### Screening crystals that contain sodium for a given minimum direct gap

Among 15 crystals that contain sodium, the search looks for a minimum direct gap of 4.3 eV, allowing 0.2 eV. Each candidate is calculated separately with PBEsol in the unnamed code.

Known values of the formation energy, from previous calculations, for all candidates:

```
candidate	structure	formation energy (eV/atom)
Na2AlGaS4	I-4	-1.10
Na2SrCdSb2	Pmc2_1	-0.62
Na4SeSO8	F222	-1.64
NaMgF3	cubic perovskite	-3.19
Na6WSiO8	P2	-2.06
NaSbTe2	P3m1	-0.27
NaInS2	I-42d	-0.87
Na2BiSbTe4	C2/m	-0.48
K2Na3I5	I4/mmm	-1.48
Na2Be2O3	P2_1/c	-2.16
KNa2AuO2	I4mm	-1.07
K3NaTe2O8	P-3m1	-1.40
Na5LiC6	Imm2	0.27
NaLiIn4Ag2S8	C2	-0.67
Na4HgP2	R-3m	-0.35
```

The search is guided by earlier results for crystals that contain sodium, in which a higher formation energy mostly came with a smaller minimum direct gap.

The first candidate is Na4SeSO8. Its minimum direct gap comes out as 3.8 eV. Too low. A crystal with a lower formation energy is chosen, Na6WSiO8 (-2.06 eV/atom), and gives 3.1 eV. Contrary to the rule of thumb, Na6WSiO8 lies further from the target. Factors other than the formation energy play a part. The search goes on. Since the value is below the target, the search moves to a lower formation energy. NaMgF3, at -3.19 eV/atom, yields 6.4 eV. By a linear estimate, the target corresponds to a formation energy of about -2.47 eV/atom. Among the remaining crystals, Na2Be2O3 at -2.16 eV/atom is closest. It gives 4.3 eV. With this result inside the tolerance, the crystal is identified and the search is complete after four runs.